# Selecting among crystals that contain yttrium by maximum zone-centre phonon frequency without LO shift

The aim is a crystal among 10 crystals that contain yttrium whose maximum zone-centre phonon frequency without LO shift is 361.4 cm⁻¹, within 20.0 cm⁻¹. The maximum zone-centre phonon frequency without LO shift is obtained with PET-OMat-S in UPET for one candidate after another.

For each candidate, the bulk modulus is known from earlier calculations:

| candidate | structure | bulk modulus (GPa) |
|---|---|---|
| YScAl4N6 | Cm | 166.6 |
| YAl3NiPd | P6_3/mmc | 110.7 |
| YScSn | I4/mmm | 61.1 |
| YAlIn2N4 | Pm | 126.1 |
| Y3VO6 | P-62m | 106.8 |
| YSc2N3 | P-3m1 | 177.1 |
| Y2AlGaCo8 | Cmmm | 120.2 |
| GdYPt2Bi2 | R3m | 83.8 |
| LaYAl2Si2 | Imm2 | 80.1 |
| Y2AlGaP4 | Cm | 43.1 |

Earlier data on crystals that contain yttrium show that the maximum zone-centre phonon frequency without LO shift is mostly higher where the bulk modulus is higher. This holds for crystals that contain yttrium and directs the search.

A first calculation for YAlIn2N4 yields 640.5 cm⁻¹. With the value too high, the next candidate is YScSn, with a lower bulk modulus (61.1 GPa). It yields 218.8 cm⁻¹. A straight line through the last two points suggests a bulk modulus of about 83.1 GPa, so GdYPt2Bi2, with 83.8 GPa, is next. It gives 163.8 cm⁻¹. The result for GdYPt2Bi2 moved away from the target, against the rule of thumb. So the bulk modulus is not all that counts, and the search goes on. With the value too low, the next candidate is Y2AlGaCo8, with a higher bulk modulus (120.2 GPa). It yields 374.3 cm⁻¹. This is the crystal that was looked for, and the search ends.